## Mean nearest-neighbour distance of Ca3H2I4 (I4/mmm) as a function of pressure

Target: a mean nearest-neighbour distance of 2.645 Å for Ca3H2I4 (I4/mmm), within 0.006 Å. Setting: pressure. Method: PET-MAD-S 1.6 in UPET. Runs can be done only at 0, 1.5, 3 and 6 GPa, and at no other settings.

The search opens with a run at 1.5 GPa. The result is 2.619 Å. So far the result is too low, and pressure usually brings the atoms closer together. That points to 0 GPa, and the run there gives 2.646 Å.

Close enough to 2.645 Å, so no further runs are needed. By interpolation, the setting for exactly 2.645 Å would be about 0.06 GPa.